Targeting a specified electron affinity in ZrHf2Se6 (P-31m) through control of number of layers

This search seeks the number of layers for which ZrHf2Se6 (P-31m) has an electron affinity of 5.03 eV, with a tolerance of 0.01 eV. Each run is a PBE+D3(BJ) calculation performed in VASP. Calculations are available only at the following settings: 1, 2, 3 and 4 layers.

The first run, at 2 layers, gives 5.10 eV. The result lies above the target. To establish which way to proceed, the calculation is repeated at 4 layers, with the result 5.16 eV. The direction of the last step was wrong. On the other side, at 1 layer, the calculation gives 5.03 eV. The result lies within the tolerance, so the search is concluded.

The runs described above are listed below in the order in which they were carried out.

\begin{tabular}{lr}
\hline
layers & electron affinity (eV) \\
\hline
2 & 5.10 \\
4 & 5.16 \\
1 & 5.03 \\
\hline
\end{tabular}